A search among crystals that contain aluminium for a chosen band gap

Among 10 crystals that contain aluminium, one was sought whose band gap came to 4.51 eV, to within 0.10 eV. The candidates were calculated one by one with TASK, using GPAW. The crystal structures had been relaxed beforehand with PBEsol. For every candidate, the mean atomic mass had been known beforehand. The values are given below.

| candidate | mean atomic mass (u) |
|---|---|
| Al2O3 (R3m) | 20.4 |
| AlIn2P3 (P3m1) | 58.3 |
| AlGaInP3 (P3m1) | 50.7 |
| AlInP2 (P3m1) | 50.9 |
| AlInO3 (R3c) | 38.0 |
| ScAlO3 (R3c) | 24.0 |
| AlGa2N3 (Immm) | 34.7 |
| Al2AgAuS4 (P222_1) | 60.9 |
| Al2GaN3 (I-4m2) | 27.6 |
| AlAgO2 (I-42d) | 41.7 |

The selection was guided by earlier results for crystals that contain aluminium, in which the band gap was mostly smaller where the mean atomic mass was higher. The search began with AlAgO2, which gave 1.84 eV. The result fell short of the target, and a candidate with a lower mean atomic mass was chosen, Al2O3 at 20.4 u. This gave 6.43 eV. By a linear estimate through the last two results, the target lay at a mean atomic mass of about 29.3 u. Of those not yet calculated, Al2GaN3, at 27.6 u, came closest. It gave 4.53 eV. The crystal examined last was accordingly the one being looked for.